# Hunting for a particular effective electron mass among crystals that contain cadmium

Which of 13 crystals that contain cadmium has an effective electron mass of 0.708 mₑ, to within 0.020 mₑ? To find out, the effective electron mass is calculated for one candidate at a time with PBEsol in VASP.

Here are the candidates alongside their band gap, as found in earlier calculations.

\begin{tabular}{lrr}
\hline
candidate & structure & band gap (eV) \\
\hline
Cd4Te3S & Pmm2 & 0.442 \\
ZnCdC2O6 & R-3 & 3.235 \\
Cd3Se2S & R3 & 0.641 \\
Mg3Zn5CdSe9 & P31m & 1.319 \\
AlCd2CuTe4 & I-42m & 0.800 \\
KCd2BO3F2 & R32 & 2.200 \\
ZnCd5S6 & R3 & 1.186 \\
ScInCd3O6 & R3m & 0.527 \\
MgZn2Cd3S6 & C2 & 1.590 \\
ZnBe2Cd3O6 & P1 & 0.678 \\
Cd4S3O & P-43m & 0.312 \\
CdPb3Se4 & R-3m & 0.325 \\
MgZn8CdSe10 & P3m1 & 0.934 \\
\hline
\end{tabular}

For crystals that contain cadmium, past results indicate that the band gap and the effective electron mass tend to rise together. A larger band gap therefore points to a larger effective electron mass, which informs the next choice.

For Cd4Te3S, the first crystal calculated, the effective electron mass is 0.057 mₑ.

Too low, so we turn to a larger band gap, choosing ZnCdC2O6 (3.235 eV), which gives 0.711 mₑ.

The search ends with ZnCdC2O6, which gives 0.711 mₑ and so meets the target, after two runs.